Among 10 crystals with the rock-salt structure, the aim is a Young's modulus of 107 GPa within 4 GPa. Candidates are calculated one after another with PBE+D4 in CP2K 2026.2.

Known values of volume per atom, from earlier calculations, are collected in the table below for all candidates.

| candidate | volume per atom (Å³) |
|---|---|
| LaN | 18.467 |
| CdSe | 23.000 |
| GaP | 16.570 |
| InN | 12.881 |
| LaAs | 29.017 |
| MgTe | 26.215 |
| LaBi | 35.873 |
| InP | 20.605 |
| LaSb | 34.090 |
| LaP | 27.125 |

For crystals with the rock-salt structure, earlier results point to a trend: a larger volume per atom mostly comes with a lower Young's modulus. The choice of candidates follows it.

The search begins with LaSb, which gives 81 GPa.

This is too low, so a crystal with a smaller volume per atom comes next: LaAs, whose volume per atom is 29.017 Å³. It gives 109 GPa.

With this crystal found, the search is complete after two runs.